Looking among 10 crystals that contain sulfur for a minimum direct gap of 6.2 eV within 0.1 eV. Minimum direct gap is calculated for one candidate at a time, with PBE+D3(BJ) in Quantum ESPRESSO. Structures were relaxed beforehand with PBE. Mean atomic mass, already known, for each candidate:

```
candidate         mean atomic mass (u)
Zn5Se2S3 (R3m)                      58
CdHgS2 (P-4m2)                      94
MgCd2Te2S (Imm2)                    89
NaS (P6_3/mmc)                      28
ZnS (wurtzite)                      49
Li2SO4 (P2_1/c)                     16
Mg2SO (P4/mmm)                      24
NaInGeS4 (P6_3)                     48
NaS (P-62m)                         28
ZnCdSeS (P3m1)                      72
```

Among crystals that contain sulfur, a higher mean atomic mass has mostly gone with a smaller minimum direct gap in earlier results. The choice follows this.

1. ZnCdSeS first: 0.6 eV.
2. The result is too low, so Li2SO4 follows, its mean atomic mass lower at 16 u. Result 6.2 eV.

6.2 eV for Li2SO4 meets the target of 6.2 eV, after two runs.